For 11 crystals that contain strontium, a maximum zone-centre phonon frequency without LO shift of 1154.7 cm⁻¹ is sought, within 10.0 cm⁻¹. One candidate at a time is calculated, using SevenNet-l3i5 in SevenNet. Earlier calculations give the following values of mean nearest-neighbour distance for the candidates.

```
candidate,structure,mean nearest-neighbour distance (Å)
SrTl,CsCl type,3.56
Sr2CdReO6,Fm-3m,2.16
Sr2HfSnN4,C2/m,2.35
Sr2RuBiO6,P4/mmm,2.20
Sr2ZrRuO6,Pmna,2.14
SrCdTeO,Cmcm,2.52
SrSc2TiO6,R32,1.98
Sr2RuPbO6,P4/mmm,2.18
Ba2SrSn3O9,P-3m1,2.25
SrCePdO4,I4mm,2.13
SrB6,Pm-3m,1.90
```

It has been found for crystals that contain strontium that, where the mean nearest-neighbour distance is larger, the maximum zone-centre phonon frequency without LO shift is mostly lower. This guides the search. The first candidate is Sr2RuBiO6. Its maximum zone-centre phonon frequency without LO shift comes out as 670.2 cm⁻¹. The value is too low. The next candidate, SrB6, has a smaller mean nearest-neighbour distance (1.90 Å). For it, 1156.2 cm⁻¹ is obtained. The target of 1154.7 cm⁻¹ is met by this crystal. The search stops here.